# Locating the biaxial strain in the (0001) plane at which Mg2ZnO3 (P3m1) attains a given mean nearest-neighbour distance

The biaxial strain in the (0001) plane at which the mean nearest-neighbour distance of Mg2ZnO3 (P3m1) attains 1.9523 Å, within 0.0010 Å, was located by means of LDA calculations in VASP. Runs are available at -1.6, -0.8, 0, +0.8 and +1.6 % and at no other settings.

The search started at +0.8 %, where the value obtained was 1.9567 Å. The next setting, -0.8 %, was selected on physical grounds: the value so far was too high, and stretching a crystal usually moves its atoms apart. This run gave 1.9467 Å. A linear estimate based on the last two runs places the target near +0.10 %. We therefore calculated at 0 %, the closest available setting, and obtained 1.9518 Å. With this value inside the tolerance, the search was concluded.